Screening crystals that contain zinc by effective hole mass

This search runs through 15 crystals that contain zinc one by one. It stops at an effective hole mass of 1.801 mₑ, within 0.020 mₑ. All calculations use r2SCAN in the unnamed code. The table lists the minimum direct gap for each candidate. The values come from earlier calculations.

| candidate | minimum direct gap (eV) |
|---|---|
| MgZn2Se3 (P3m1) | 2.1 |
| ZnSi2SnO7 (C2) | 4.1 |
| Zn3BeSeS3 (R3m) | 2.9 |
| Mg2ZnCdSe4 (I-42m) | 2.2 |
| Zn3SeS2 (Imm2) | 2.3 |
| Zn4Te2SeS (P3m1) | 1.0 |
| Zn3CdTe4 (P6_3mc) | 1.6 |
| ZnPb2Se2S (I-4m2) | 1.2 |
| ZnAlGaSe4 (I-4) | 2.5 |
| Mg3Zn2O5 (I4/mmm) | 3.9 |
| Zn5Te2Se3 (R3m) | 1.0 |
| ZnCd4Te4Se (I-4m2) | 1.1 |
| ZnBeGe2N4 (I-4) | 2.9 |
| ZnCdHgS3 (Imm2) | 1.1 |
| Zn3Hg3Se2S4 (P3m1) | 0.6 |

Earlier results cover crystals that contain zinc. In these, the effective hole mass is mostly larger where the minimum direct gap is larger. The search uses this as a guide.

The first candidate is MgZn2Se3. Its effective hole mass comes out at 0.353 mₑ. Too low. ZnSi2SnO7, with a larger minimum direct gap of 4.1 eV, comes next. It yields 1.790 mₑ. This crystal fits the requirement. No further candidates are needed.